### Solution: tuning the mean nearest-neighbour distance of Cr2WMoN4 (P3m1) through the biaxial strain in the (0001) plane

Question: for which biaxial strain in the (0001) plane is the mean nearest-neighbour distance of Cr2WMoN4 (P3m1) equal to 2.0701 Å, within 0.0010 Å? I settle it with calculations at the LDA level in SIESTA. For the calculations, I am limited to 0, +0.8, +1.6 and +2.4 %.

The first run, at +2.4 %, gives 2.0769 Å. +1.6 % is the next setting I try, because the value is too high and stretching a crystal usually moves its atoms apart. It yields 2.0701 Å. This is within the tolerance, so the search ends here after two runs.